Using PBE+D3(BJ) in VASP 6.6.1, we search for the biaxial strain in the (0001) plane that gives ZrPtSe4 (P-3m1) a density of 7.574 g/cm³, within 0.010 g/cm³. At settings other than -0.8, 0, +0.8 and +1.6 %, no runs could be done.

The first run, at +0.8 %, gives 7.416 g/cm³.

Up to this point the value was too low. It is known that stretching a crystal usually lowers its density, so the search moved to −0.8 % and obtained 7.570 g/cm³. This meets the target within the tolerance, which ended the search.